At which biaxial strain in its plane does the film height of WSeS (single layer) reach 3.27 Å, within 0.01 Å? GFN1-xTB calculations in tblite answer this. The entries for this crystal cover -2.4, -1.2, 0, +1.2 and +2.4 % and no other settings.

Starting at 0 %, the run gives 3.21 Å. Below target, direction unknown: a run at -1.2 % gives 3.24 Å. The last two results, joined by a straight line, point to about -2.4 %. At -2.4 %, the nearest setting, the result is 3.27 Å. This satisfies the tolerance. No more settings are tried.